Thickness of a film with (001) faces and the density of states at the Fermi level of BaSi (Cmcm)

At which thickness of a film with (001) faces does the density of states at the Fermi level of BaSi (Cmcm) come to 0.430 states/eV per atom, within a tolerance of 0.030 states/eV per atom? This is established through calculations with LDA using SIESTA 5.4.2. Results can be obtained at 4.1, 10.2, 16.4 and 22.5 Å, and at no other settings.

The search begins at 22.5 Å, where the result is 0.321 states/eV per atom. At the limit of the range the value obtained was lower than required. The search therefore moves inward to 10.2 Å, for which the calculation gives 0.713 states/eV per atom.

Since the runs at 10.2 Å and 22.5 Å enclose the target, a setting between them, 16.4 Å, is chosen next. It yields 0.448 states/eV per atom. With this result the target of 0.430 states/eV per atom is met within the tolerance, and the search is complete.